Maximum zone-centre phonon frequency without LO shift across crystals of space group P-42m: progress toward a match

Our aim was to identify, among 12 crystals of space group P-42m, a crystal with a maximum zone-centre phonon frequency without LO shift of 255 cm⁻¹ to within 20 cm⁻¹. Each candidate's maximum zone-centre phonon frequency without LO shift was calculated in turn with PET-OMat-S in UPET. Previous calculations provide the bulk modulus for all candidates, which are summarised in the table that follows.

| candidate | bulk modulus (GPa) |
|---|---|
| YAl2InN4 | 144.7 |
| In4SbAs2P | 46.1 |
| ScGaB2N4 | 216.2 |
| Zn3Al5Au4 | 86.5 |
| Si14SnPb | 76.0 |
| Al4SbAs2P | 64.1 |
| ScAlGa2N4 | 159.7 |
| Al4As2PN | 88.5 |
| Si14SnC | 89.4 |
| In4As2PN | 60.9 |
| MgCdCu4Sn2S8 | 63.2 |
| ScAl2InN4 | 154.6 |

Earlier results for crystals of space group P-42m show that those with a higher bulk modulus mostly also have a higher maximum zone-centre phonon frequency without LO shift, and this was used to guide the choice of candidates.

We began with Al4SbAs2P and obtained a maximum zone-centre phonon frequency without LO shift of 380 cm⁻¹.

That was higher than wanted, so the search continued with In4SbAs2P, which has a lower bulk modulus at 46.1 GPa. Its result was 267 cm⁻¹.

This is the crystal that was sought, so the search ended here after two runs.